Which biaxial strain in the (10-10) plane gives MgCO3 (R-3c) an isotopically pure lattice thermal conductivity at 300 K of 14.20 W/(m K), within 0.30 W/(m K)? To find out, we calculate the isotopically pure lattice thermal conductivity at 300 K with PET-MAD-S 1.6 in UPET 0.3.1 at several settings. Only the settings -0.8, 0, +0.8 and +1.6 % are open to calculation, and no values in between can be tried.

At +1.6 %, the starting point, the result is 13.53 W/(m K). Starting at an end of the range gave a value that was too low. That leaves a single direction to search in, and the next choice is +0.8 %. It yields 15.15 W/(m K). Here the search cannot succeed. The target of 14.20 W/(m K) falls between the results for the adjacent settings +0.8 % and +1.6 %, and neither is within the tolerance. The nearer result belongs to +1.6 % and is 13.53 W/(m K). A straight-line estimate puts the target at about +1.27 %.